The band gap of Na3Sb (P6_3/mmc) is to be brought to 0.37 eV, within 0.01 eV, by choosing the uniaxial strain along z. Calculations use PBEsol in the unnamed code. Only the settings 0, +0.75, +1.5, +2.25 and +3 % are available for calculation.

The search starts at 0 %, which gives 0.43 eV.

A value that is too high at the end of the range leaves only one direction open. This was the case for the first run. The next run used +1.5 %. The calculation gave 0.37 eV.

The deviation from 0.37 eV is within the tolerance. In total, the search took two runs.